This search looks for a formation energy of -2.728 eV/atom, within 0.100 eV/atom, among 12 crystals that contain niobium. Each candidate is calculated in turn with PW91 in SIESTA 5.4.2.

The table below lists the known mean atomic mass of each candidate.

```
candidate   structure  mean atomic mass (u)
ZrNbN2          P-6m2                 53.04
NbRu             R-3m                 96.99
TaNbC2         P4/mmm                 74.47
TiNbSi4          F222                 42.19
NbP         rock salt                 61.94
TaNbO5         Pmc2_1                 50.55
NbNi6Mo        P2_1/m                 67.63
NbMoN2          P-6m2                 54.22
TaNbSb2          Imm2                129.34
TiNbN2           R-3m                 42.20
LiNbO3            R3c                 29.57
Nb3AlPtMo3         R3                 98.58
```

Earlier results for crystals that contain niobium show that a higher mean atomic mass mostly goes with a higher formation energy. This trend guides the choice of candidates. Our first candidate, NbMoN2, yields -0.854 eV/atom. The value lies above the target, so we move to a lower mean atomic mass. LiNbO3 has 29.57 u and gives -2.680 eV/atom. The target, -2.728 eV/atom, is thus met by this crystal. In total the search took two runs.